I wanted the pressure at which LaZn (CsCl type) has a mean nearest-neighbour distance of 3.1567 Å, to within 0.0050 Å. To find it, I ran PBEsol in VASP 6.6.1. The only settings available for runs are 0, 2, 4 and 6 GPa.

At 4 GPa the result is 3.1244 Å.

The result so far is too low. Since pressure usually brings the atoms closer together, I moved to 0 GPa, which gives 3.1938 Å.

The linear estimate from the last two points is about 2.1 GPa. I ran the closest available setting, 2 GPa, and got 3.1569 Å.

That meets the target: 2 GPa, with 3.1569 Å, after three runs.